Which of 10 films with (11-20) faces has an electron affinity within 0.07 eV of 3.02 eV? Candidates are calculated one by one with PBE+rVV10L in VASP 6.6.1. The crystal structures were relaxed with PBEsol before these calculations.

Earlier calculations give the band gap for every candidate, as shown in the following table.

| candidate | crystal structure | film | band gap (eV) |
|---|---|---|---|
| MgSnN2(11-20) | R3m | 6.8 Å | 0.4 |
| InN(11-20) | wurtzite | 7.1 Å | 0.5 |
| Pb2SeS(11-20) | R-3m | 8.5 Å | 1.1 |
| SrMg4PbC2O2(11-20) | – | 8 Å, Pb at the surface | 0.5 |
| ZrSiC2(11-20) | R3m | 6.6 Å | 0.7 |
| Ge(11-20) | P6_3/mmc | 6.0 Å, H-capped | 1.9 |
| BeGeAs2(11-20) | R3m | 7.6 Å | 0.2 |
| SiC3(11-20) | R3m | 5.6 Å | 0.5 |
| PtTeS(11-20) | P3m1 | 3.8 Å | 0.7 |
| MgTiBi2O6(11-20) | R-3 | 11.3 Å | 2.0 |

The candidates are films with (11-20) faces. For such films with (11-20) faces, earlier results link a larger band gap with a smaller electron affinity in most cases. The choice relies on this link. Starting with BeGeAs2(11-20), the result is 4.74 eV. The value exceeds the target, so the search moves to a larger band gap. Ge(11-20), at 1.9 eV, gives 3.06 eV. The calculation for Ge(11-20) gives 3.06 eV, which meets the target of 3.02 eV after two runs.